## Finding a crystal with a chosen energy of the first bright exciton among crystals of four elements

Here we ask which of 14 crystals of four elements comes within 0.070 eV of an energy of the first bright exciton of 3.873 eV. Calculations with HSE06+BSE in VASP are run for one candidate after another. The structures used here come from an earlier relaxation with HSE06. Here is the mean atomic mass of each candidate, known before the search begins.

| candidate | structure | mean atomic mass (u) |
|---|---|---|
| Sc2GeSnO7 | Cm | 35.75 |
| Mg2HfTiO6 | R3 | 37.10 |
| TiZn2GeO6 | R3 | 34.73 |
| SrNbNO2 | P4mm | 45.31 |
| ZrTiZn2O6 | R3 | 36.58 |
| TiZn2SnO6 | R3 | 39.33 |
| HfTiZn2O6 | R3 | 45.31 |
| LiTa2AgO6 | R3 | 57.27 |
| Zr2SiGeO8 | I-4m2 | 34.26 |
| Zr2TiSnO8 | C222 | 39.75 |
| ScInB2O6 | R-3 | 27.74 |
| LiAgB2O4 | I-4 | 25.05 |
| LiNb2AgO6 | R3 | 39.66 |
| Ba2Al3InO8 | P3 | 42.74 |

Among crystals of four elements, a higher mean atomic mass usually goes with a lower energy of the first bright exciton, according to earlier results. This helps us decide which candidate to try next.

1. First up is LiTa2AgO6. Its energy of the first bright exciton is 3.615 eV.
2. We are too low, which points to a crystal with a lower mean atomic mass. With 45.31 u, SrNbNO2 fits, and it gives 3.095 eV.
3. The result for SrNbNO2 moved away from the target, against the rule of thumb, so mean atomic mass is not all that matters. The search goes on. We are too low, which points to a crystal with a lower mean atomic mass. With 37.10 u, Mg2HfTiO6 fits, and it gives 4.453 eV.
4. Drawing a straight line through the last two results, we expect the target near a mean atomic mass of 40.61 u. The closest remaining candidate is Zr2TiSnO8, at 39.75 u, which gives 4.087 eV.
5. A straight line through the last two results puts the target at a mean atomic mass of about 41.30 u. Of the candidates left, Ba2Al3InO8 comes nearest (42.74 u), and it gives 3.824 eV.

That makes this crystal the one we wanted, and the search is done.